Finding the share of Zn replaced by Cu that gives ZnO (rock salt) a chosen lattice parameter a

Which share of Zn replaced by Cu gives ZnO (rock salt) a lattice parameter a of 4.222 Å, within 0.003 Å? To find out, we calculate the lattice parameter a with vdW-DF-C09 in SIESTA at several settings. Only the settings 0, 25, 50, 75 and 100 % are open to calculation, and no values in between can be tried.

The search opens with a run at 75 %, which gives 4.206 Å. This is too low, and a single run does not tell us which way to go. A second run at 100 % gives 4.187 Å. A linear estimate from the last two runs puts the target near 54 %. The nearest setting we can use is 50 %, and it gives 4.221 Å. This meets the tolerance, and no further runs are needed.